Finding the biaxial strain in the (001) plane that gives SiGe (zinc blende) the in-plane stress we want

Our task is to find the biaxial strain in the (001) plane at which SiGe (zinc blende) has an in-plane stress of 0.97 GPa, within 0.20 GPa. We shall do this by running optB88-vdW calculations in CP2K. Runs are possible at -1.6, -0.8, +0.8 and +1.6 %, and at no other settings in between or beyond these.

Our first calculation is at +1.6 %. The result is 2.14 GPa. So far the value is too high. Since more stretching needs more tensile stress, the next setting to try is −0.8 %, which gives −1.17 GPa. Fitting a straight line to the last two runs puts the target at about +0.75 %. Running at the nearest available setting, +0.8 %, we obtain 1.10 GPa. This is within the tolerance, so the search ends here.